## Bulk modulus across crystals of space group Amm2: searching for a target value

Out of 10 crystals of space group Amm2, the goal is one with a bulk modulus of 64 GPa, within 8 GPa. Candidates are calculated one after another with PET-MAD-S 1.6 in UPET 0.3.1. From earlier calculations we already know the volume per atom of each candidate:

| candidate | volume per atom (Å³) |
|---|---|
| Mg3Cu5 | 14.3 |
| Hf3Nb5C7N | 11.6 |
| TlSbF8 | 13.8 |
| Sc2Al3InN6 | 10.1 |
| Ta2Nb3N5 | 10.9 |
| Y4Mg2Ge3Sb | 23.3 |
| GeSn4C3 | 18.9 |
| Nb6Si2CN3 | 13.0 |
| PtWMo2 | 15.6 |
| SiGe4SnPb2 | 28.4 |

Earlier results for crystals of space group Amm2 show that those with a larger volume per atom mostly have a lower bulk modulus. That is a useful guide when choosing the next candidate.

1. The first candidate is Sc2Al3InN6, and its bulk modulus comes out at 215 GPa.
2. That is too high, so the next candidate should have a larger volume per atom: GeSn4C3, with 18.9 Å³. It gives 94 GPa.
3. We are above the target, so I chose Y4Mg2Ge3Sb, which has a larger volume per atom (23.3 Å³). The calculation gives 65 GPa.

So this crystal is the one, found after three runs.